Finding the thickness of a film with (11-20) faces at which Ga2BSbAs2 (P3m1) reached a chosen ionisation energy

In this example we wanted to know at which thickness of a film with (11-20) faces the ionisation energy of Ga2BSbAs2 (P3m1) reached 5.01 eV, within 0.02 eV. We answered this with r2SCAN calculations in the unnamed plane-wave code. We restricted ourselves to 3.9, 5.8, 7.8 and 9.7 Å, because no calculations could be carried out at any other setting.

The first run, at 3.9 Å, gave 5.36 eV. We had started at one end of the range, and the result there was already too high. Because no setting lay further out on that side, the search could only continue in the other direction. The next run used 5.8 Å and returned 5.15 eV. The value moved toward the target but did not reach it. We went further to 7.8 Å, which gave 5.08 eV. That step was in the right direction but too short, so we continued to 9.7 Å. It gave 5.00 eV. That result fell within the tolerance of the target, and we ended the search after four runs.

For reference, every run from the steps above is collected here in the order it was carried out.

\begin{tabular}{lr}
\hline
thickness (Å) & ionisation energy (eV) \\
\hline
3.9 & 5.36 \\
5.8 & 5.15 \\
7.8 & 5.08 \\
9.7 & 5.00 \\
\hline
\end{tabular}